### Selecting among crystals of space group R-3m by mean nearest-neighbour distance

Among 12 crystals of space group R-3m, one with a mean nearest-neighbour distance of 2.7061 Å, within 0.0400 Å, is wanted. Calculations with PBEsol in GPAW treat one candidate at a time. The candidates and their known mean atomic masses appear in the table.

```json
[
  {"candidate": "MgZrSb2", "mean atomic mass (u)": 89.76},
  {"candidate": "LiSbS2", "mean atomic mass (u)": 48.21},
  {"candidate": "Cu2PSe", "mean atomic mass (u)": 59.26},
  {"candidate": "Ba2AsCl", "mean atomic mass (u)": 96.26},
  {"candidate": "Cs2CdS2O6", "mean atomic mass (u)": 48.94},
  {"candidate": "V3Bi2", "mean atomic mass (u)": 114.16},
  {"candidate": "AuPt", "mean atomic mass (u)": 196.03},
  {"candidate": "Cs4HfTiCl12", "mean atomic mass (u)": 65.74},
  {"candidate": "V2CO", "mean atomic mass (u)": 32.47},
  {"candidate": "NaAgBr2", "mean atomic mass (u)": 72.67},
  {"candidate": "TaWSi2", "mean atomic mass (u)": 105.24},
  {"candidate": "K2SrC2O6", "mean atomic mass (u)": 25.98}
]
```

Among crystals of space group R-3m, a higher mean atomic mass has mostly gone with a larger mean nearest-neighbour distance in earlier results. The search uses this to choose among the candidates.

1. For TaWSi2, the first candidate, the calculation yields 2.5069 Å.
2. The value lies below the target. A higher mean atomic mass is called for, and V3Bi2, at 114.16 u, gives 2.6872 Å.

This lies within the tolerance. This crystal is the one that was sought.